# Screening crystals that contain boron for a prescribed density of states near the Fermi level

We search 8 crystals that contain boron for a density of states near the Fermi level of 0.395 states/eV per atom, allowing a tolerance of 0.010 states/eV per atom. Each candidate is treated individually with VASP 6.6.1 at the PBE level. Structural relaxation preceded the present calculations and was carried out with LDA. The following table gives the known mean atomic mass for all candidates.

| candidate | mean atomic mass (u) |
|---|---|
| FeCoPd2B4 (Pm) | 46.36 |
| ZrB2 (P6/mmm) | 37.61 |
| FeCoPt2B4 (Pm) | 68.52 |
| FeCoNi2B4 (Pm) | 34.43 |
| Mn2FeCoB4 (Pm) | 33.49 |
| NiMo2B2 (Immm) | 54.44 |
| FeNiB2 (Amm2) | 34.04 |
| TiB (Pnma) | 29.34 |

As earlier results for crystals that contain boron show, candidates whose mean atomic mass is higher usually have a density of states near the Fermi level that is lower. The search is steered by this trend.

Calculation of the density of states near the Fermi level of ZrB2, the first candidate, gives 0.101 states/eV per atom. With the result too low, TiB is selected for its lower mean atomic mass (29.34 u). Its calculated value is 0.491 states/eV per atom. From a straight line through the last two results, a mean atomic mass of about 31.38 u is expected to meet the target. The remaining candidate nearest to this is Mn2FeCoB4, at 33.49 u, giving 0.518 states/eV per atom. The result for Mn2FeCoB4 moved away from the target, contrary to the rule of thumb, indicating that the mean atomic mass is not the only factor. The search continues. With the result too high, FeCoNi2B4 is selected for its higher mean atomic mass (34.43 u). Its calculated value is 0.390 states/eV per atom. With this result, the desired crystal has been found after four runs in total.